This entry records a search among 10 crystals that contain arsenic for one with a band gap of 2.53 eV, within 0.04 eV. Candidates are calculated one after another with B3LYP, using VASP 6.6.1. Before these calculations, the structures had been relaxed using PBEsol.

The candidates are listed below with their mean atomic mass, which is already known.

```
candidate    structure  mean atomic mass (u)
In2AsP           P-4m2                  83.9
TaNb3As2P2          Cm                  83.9
Al3Ga2InAs6         Cm                  65.4
SrMg2As2         P-3m1                  57.2
AlInAs2            R3m                  72.9
AlGaIn4As6          Cm                  83.8
AlIn2As3          Imm2                  80.2
AlBAs2           P-4m2                  46.9
CsLuScAsC       P4_2mc                  88.0
In2AsP             R3m                  83.9
```

In earlier results for crystals that contain arsenic, those with a higher mean atomic mass have mostly had a smaller band gap. This trend, which holds for crystals that contain arsenic, is used to guide the choice.

CsLuScAsC is tried first and gives 1.74 eV.

As the result is too low, the search moves to a lower mean atomic mass, choosing AlInAs2 (72.9 u). This gives 1.64 eV.

Against expectation, the value for AlInAs2 is further from the target, so the mean atomic mass is only part of the picture. As the result is too low, the search moves to a lower mean atomic mass, choosing SrMg2As2 (57.2 u). This gives 2.53 eV.

With this result the crystal sought has been found, and the search ends.